### Search over pressure for a chosen minimum direct gap of Zr4HfO10 (R-3m)

For Zr4HfO10 (R-3m), the pressure that gives a minimum direct gap of 3.896 eV, within 0.010 eV, is sought with PBE calculations in SIESTA 5.4.2. Before these calculations, each structure was relaxed with r2SCAN. Runs can be made at 0, 5, 10, 15 and 20 GPa and at no other settings.

The search starts at 0 GPa and gets 3.713 eV. The first run sat at the edge of the settings and fell short. Only one side is left to try. 10 GPa comes next and yields 3.838 eV. A straight line through the last two runs reaches the target at about 14.6 GPa. The nearest available setting, 15 GPa, gives 3.895 eV. The result lies within tolerance, and the search is complete after three runs.